**Searching among crystals of space group P4mm for a set value of formation energy**

Among 10 crystals of space group P4mm, which one has a formation energy of -2.6536 eV/atom? The tolerance is 0.0900 eV/atom. Candidates are calculated one after another with MACE-MPA-0 in MACE 0.3.16.

The table below gives the mean nearest-neighbour distance of each candidate, taken from earlier calculations.

```
candidate  mean nearest-neighbour distance (Å)
ZrTaNbRu3                               2.7355
TiTaNbRu3                               2.6827
HfTaNbRu3                               2.7415
TaNbP2O10                               1.6144
Nb5Co11                                 2.5796
BaNbNO2                                 2.1459
AlCuO2                                  1.9157
ZrRuPb2O6                               2.1369
Ta3V3N4                                 2.0776
K2TaNbO6                                2.1280
```

For crystals of space group P4mm, earlier results link the mean nearest-neighbour distance and the formation energy. Where the mean nearest-neighbour distance is larger, the formation energy is mostly higher. This guides the selection.

Candidate one is ZrRuPb2O6. Its calculated formation energy is -1.8181 eV/atom.

This is too high. A crystal with a smaller mean nearest-neighbour distance is next: AlCuO2, with 1.9157 Å. It gives -1.4501 eV/atom.

Contrary to expectation, AlCuO2 moved the result away from the target. The mean nearest-neighbour distance is only a rough guide. With the value too high, TaNbP2O10 is chosen next for its smaller mean nearest-neighbour distance of 1.6144 Å. The calculation returns -2.6753 eV/atom.

This matches the target of -2.6536 eV/atom within the tolerance. It is the crystal that was sought.